Goal: find the strain along [110] under uniaxial stress at which ZrHfCo4Si4 (P4/mmm) has a density of 7.67 g/cm³ within 0.01 g/cm³, using r2SCAN calculations in VASP 6.6.1. Runs are possible only at 0, +1.2, +2.4 and +3.6 %.

With 0 % as the starting point, the value is 7.80 g/cm³.
So far the result is too high. Because stretching a crystal usually lowers its density, the search turns to +2.4 %. The run there gives 7.70 g/cm³.
By a linear estimate, the target lies at about +3.1 %. Running at the nearest setting, +3.6 %, yields 7.65 g/cm³.
The search ends without a match. Results for +2.4 % and +3.6 %, which are neighbours among the available settings, lie on either side of 7.67 g/cm³, yet both fall outside the tolerance. The nearer one is +3.6 %, with 7.65 g/cm³. Linear interpolation puts the target at roughly +3.1 %.